This section determines the biaxial strain in the (11-20) plane that brings the mean nearest-neighbour distance of Mg2Ni (P6_222) to 2.6477 Å, to within 0.0010 Å, using PBE as implemented in VASP. Calculations are available only at the settings -1.2, 0, +1.2 and +2.4 %.

The search begins at 0 %, where the result is 2.6447 Å. At this stage the value was too low. It is known that stretching a crystal usually moves its atoms apart. The search therefore turned to +2.4 %, and the result was 2.6590 Å. The target is bracketed by the runs at 0 % and +2.4 %. A calculation at +1.2 %, in between, gives 2.6520 Å. No available setting meets the tolerance. The settings 0 % and +1.2 % are neighbours, and the target of 2.6477 Å lies between their results, but neither result is close enough. The closer of the two is 0 %, with 2.6447 Å. A straight line between the two results reaches the target at about +0.5 %.